We seek the share of Sc replaced by Lu at which the maximum zone-centre vibration frequency of ScS (rock salt) reaches 332.86 cm⁻¹ within 1.00 cm⁻¹, using calculations with r2SCAN in the unnamed code. Runs exist for 0, 25, 50, 75 and 100 % and for no other setting.

The calculation at 25 % comes first and gives 329.47 cm⁻¹. The value is too low. Since a single run gives no direction, a second run follows at 50 %, giving 320.74 cm⁻¹.

The step was in the wrong direction. A run at 0 %, on the opposite side, gives 333.09 cm⁻¹. The target of 332.86 cm⁻¹ is thus met within tolerance, after three runs.